Searching crystals that contain zinc for a given effective hole mass

The goal is to find, among 10 crystals that contain zinc, a crystal whose effective hole mass is 0.73 mₑ to within 0.04 mₑ. The effective hole mass was computed with PBE in VASP, candidate by candidate.

For each candidate, the minimum direct gap is already available from earlier calculations:

| candidate | minimum direct gap (eV) |
|---|---|
| Zn4SnTeSe4 (R3m) | 0.66 |
| Mg3ZnSe4 (P-43m) | 2.08 |
| ZrTiZn2O6 (R3) | 3.29 |
| ZnSnTe2 (P6_3mc) | 0.86 |
| MgZn2CdSe4 (P-42m) | 1.23 |
| Zn4TeSe2S (Pm) | 0.63 |
| Mg2Zn3O5 (R-3m) | 1.65 |
| MgZn3CdS5 (R3m) | 1.58 |
| MgZn2Te2Se (P3m1) | 0.55 |
| CaZnO2 (P-6m2) | 1.10 |

Among crystals that contain zinc, the earlier data show minimum direct gap and effective hole mass mostly rising together: a larger minimum direct gap usually means a larger effective hole mass. The choice of candidates follows that.

I started with Zn4TeSe2S, which gives 0.24 mₑ.

Too low. Moving to a larger minimum direct gap, the next candidate is Mg2Zn3O5 (1.65 eV), which gives 1.22 mₑ.

A straight-line fit to the last two points suggests a minimum direct gap of about 1.14 eV. That makes CaZnO2 (1.10 eV) the best remaining pick, and it comes out at 1.17 mₑ.

That's too high, so next is a crystal with a smaller minimum direct gap: Zn4SnTeSe4, at 0.66 eV. It gives 0.32 mₑ.

The linear estimate from the last two results is a minimum direct gap of about 0.87 eV. ZnSnTe2 comes closest among those left, with 0.86 eV, and gives 0.37 mₑ.

After five runs, I have to report that the search came up empty. The results and the search rule both point to a minimum direct gap somewhere between 0.86 eV and 1.10 eV, and there's no untried candidate in that interval. ZnSnTe2's value of 0.37 mₑ was the nearest we got.